We search 9 crystals of space group I-42m for a crystal with a maximum zone-centre phonon frequency without LO shift of 605.66 cm⁻¹, accepting deviations up to 20.00 cm⁻¹. Each candidate is calculated separately with PBE in VASP 6.6.1. The following table lists the mean atomic mass of each candidate, which is already known.

<table>
<tr><th>candidate</th><th>mean atomic mass (u)</th></tr>
<tr><td>BaSrZr2O6</td><td>50</td></tr>
<tr><td>Zr2HfSnO8</td><td>51</td></tr>
<tr><td>TiTl2CdTe4</td><td>135</td></tr>
<tr><td>In4As3P</td><td>89</td></tr>
<tr><td>Na3NbO8</td><td>24</td></tr>
<tr><td>Zr2HfTiS8</td><td>55</td></tr>
<tr><td>LaLuAl2O6</td><td>46</td></tr>
<tr><td>Zr2HfTiO8</td><td>45</td></tr>
<tr><td>Na3BiO4</td><td>43</td></tr>
</table>

Since earlier results for crystals of space group I-42m show a lower maximum zone-centre phonon frequency without LO shift mostly accompanying a higher mean atomic mass, this relation serves as a guide in the search.

We begin with In4As3P, and the calculation gives 287.04 cm⁻¹. To raise the value toward the target, a crystal with a lower mean atomic mass is chosen next: Na3BiO4, at 43 u, which gives 599.31 cm⁻¹. This lies within the tolerance around the target of 605.66 cm⁻¹, so this crystal is the one sought, found after two runs.